Crystals that contain lithium: looking for a chosen minimum direct gap

Here the task is to find, among 8 crystals that contain lithium, a crystal whose minimum direct gap is 2.10 eV, with a tolerance of 0.06 eV. Each candidate is calculated separately with PBE, running Elk 10.4.9. The geometries used here come from an earlier relaxation with PBEsol, which is a different method. Each candidate comes with a known mean atomic mass, given in this table.

\begin{tabular}{lr}
\hline
candidate & mean atomic mass (u) \\
\hline
Li3P (P6\_3/mmc) & 12.9 \\
Li3As (P6\_3/mmc) & 23.9 \\
Li3N (P6\_3/mmc) & 8.7 \\
Li3Bi (P6\_3/mmc) & 57.4 \\
Li2HfPbSe4 (Pmm2) & 89.4 \\
LiBeSb (P6\_3mc) & 45.9 \\
Li3Sb (P6\_3/mmc) & 35.6 \\
LiAgS (half-Heusler) & 49.0 \\
\hline
\end{tabular}

Within crystals that contain lithium, earlier results point to a trend: the mean atomic mass and the minimum direct gap mostly move in opposite directions. I choose the next candidate with this in mind. Starting with Li3Sb, I get 1.90 eV. The value falls short, so I look for a lower mean atomic mass and pick Li3As, at 23.9 u. Its result is 1.86 eV. Contrary to what the rule of thumb suggests, Li3As is further from the target than before. The mean atomic mass alone does not settle the matter, so I go on. Since the value lies below the target, I choose a crystal with a lower mean atomic mass. This is Li3P (12.9 u), which gives 2.13 eV. That meets the target 2.10 eV within the tolerance, so the search ends with this crystal.